We now use CP2K 2026.2 and PBEsol to find out at what strain along [0001] under uniaxial stress the uniaxial stress of RbLuSe2 (R-3m) comes to 0.84 GPa, allowing a tolerance of 0.20 GPa. Only the following settings are available for the runs: -3, -1.5, +1.5 and +3 %.

We begin at +3 %, which gives 1.87 GPa. At the moment the value is too high. It helps to recall that more stretching needs more tensile stress. Following this, we choose -1.5 %, and the result is -0.95 GPa. The last two runs define a straight line, which crosses the target near +1.4 %. The closest setting on offer is +1.5 %. It gives 0.94 GPa. That is close enough to the target of 0.84 GPa, and we can stop.